**Candidates among crystals that contain hydrogen for a set minimum direct gap**

We want a crystal among 11 crystals that contain hydrogen whose minimum direct gap is 1.5 eV to within 0.1 eV. Each candidate is calculated separately with HSE06 in VASP. Structure relaxation had been done beforehand with PBE+D3(BJ).

Known values of mean atomic mass for all candidates:

```
candidate,mean atomic mass (u)
NaBH4O4 (P2_1/c),10
MgZnH4O4 (C2/m),16
ZrP2H2O6 (P-3m1),23
MgH2O2 (P-3m1),12
CuHClF (R3m),30
AuBiH4O4 (P2/m),47
Mg3H4Se5 (P-3m1),39
CdH2O2 (P3m1),29
ZrSb2H2O6 (P-3m1),39
AuHO (Aem2),71
MgB2H8 (P-3m1),5
```

In earlier results on crystals that contain hydrogen, the minimum direct gap was mostly smaller for those with a higher mean atomic mass. This trend guides the choice.

We begin with MgH2O2. Its minimum direct gap comes out as 6.4 eV.

To bring the value down, the next choice has a higher mean atomic mass: AuHO, with 71 u, giving 1.5 eV.

This crystal is the match, and the search concludes.